Finding the biaxial strain in the (001) plane that gives VAg3O4 (C2/c) a chosen volume per atom

At which biaxial strain in the (001) plane does the volume per atom of VAg3O4 (C2/c) come to 14.531 Å³, within 0.020 Å³? We answer this with PBEsol calculations in CP2K. The search is limited to the settings 0, +1, +2 and +3 %.

We start at +2 %. The result is 14.371 Å³. The value so far is too low. We know that stretching a crystal usually gives it more volume. The next setting is therefore +3 %. It gives 14.518 Å³. This is within the tolerance. The search ends.